A series of PBEsol calculations with VASP was used to identify the biaxial strain in the (001) plane at which the isotopically pure lattice thermal conductivity at 300 K of C (diamond) comes to 3105.8 W/(m K), within 40.0 W/(m K). Calculations are available only at the following settings: -1.6, -0.8, 0, +0.8 and +1.6 %.

We began at 0 %, which yields 3265.0 W/(m K).

This is too high, and since the direction of change is not yet known, a second run was made at -0.8 %. It gives 3462.1 W/(m K).

Drawing a straight line through the two most recent runs gives an estimate of about +0.65 %. The nearest setting available is +0.8 %, which yields 3082.4 W/(m K).

The result is within the tolerance, so no further runs were required.